Which of these 12 crystals that contain indium has a formation energy of -0.2983 eV/atom, within 0.0300 eV/atom? We calculate the formation energy with PET-MAD-S 1.6+D3(BJ) in UPET, one candidate at a time. Here are the candidates together with their known mean atomic mass.

| candidate | structure | mean atomic mass (u) |
|---|---|---|
| Ga2InP3 | Cm | 58 |
| Sc2AlGaIn2N6 | Pmm2 | 42 |
| In4AsP3 | I2_12_12_1 | 78 |
| ScInN2 | C2/m | 47 |
| InAlN2 | P3m1 | 42 |
| InSb3Te4Se2 | Pm | 115 |
| Ga5InN6 | R3 | 46 |
| Sc5AlIn2N8 | P2 | 37 |
| In4Se3S | P-6m2 | 91 |
| Al2Ga3InN6 | P1 | 38 |
| In2AsP | P-4m2 | 84 |
| In2AsP | P3m1 | 84 |

For crystals that contain indium, earlier results give a useful rule: the mean atomic mass and the formation energy mostly rise together, so a higher mean atomic mass points to a higher formation energy. We let this guide the search. Our first calculation is for In2AsP (P-4m2), with a result of -0.3611 eV/atom. Too low. We therefore choose In4Se3S, with a higher mean atomic mass of 91 u, and obtain -0.6879 eV/atom. With In4Se3S, the result moved away from the target although the mean atomic mass pointed the other way. We take this into account and go on. Since we are below the target, we move to a higher mean atomic mass. The candidate is InSb3Te4Se2 (115 u), and it gives -0.2915 eV/atom. This crystal is the one we were looking for, since its result lies within the tolerance of the target.